This search looks for the biaxial strain in the (10-10) plane that brings the density of BaTiSi3O9 (P-6c2) to 3.67 g/cm³, to within 0.01 g/cm³, using PBEsol in GPAW. Runs are available at -1, -0.5, 0, +0.5 and +1 % and at no other settings.

At -0.5 %, the opening run comes out at 3.65 g/cm³.

So far the result is too low. Physics offers a guide here: stretching a crystal usually lowers its density. Following that hint, the next run uses -1 % and yields 3.67 g/cm³. That is within the tolerance, so the search ends there, after two runs.